The task is to find the pressure at which the effective hole mass of MnO2 (P4_2nm) reaches 1.966 mₑ, within 0.003 mₑ. Each run is a PBE calculation in the unnamed plane-wave code. The workflow accepts 0, 4, 8 and 12 GPa as settings and no others.

Starting at 0 GPa, the run returns 2.107 mₑ. With the first run at an end of the range and its value too high, only one direction is left to explore. The workflow continues with 8 GPa: 1.975 mₑ.

The result moved toward the target but fell short, so the next run is at 12 GPa, further on. It gives 1.959 mₑ. Between 8 GPa and 12 GPa the result passes the target of 1.966 mₑ, but both values stay outside the tolerance and no further setting is available. The best result is 1.959 mₑ, at 12 GPa. A straight line through the two results reaches the target at about 10.3 GPa.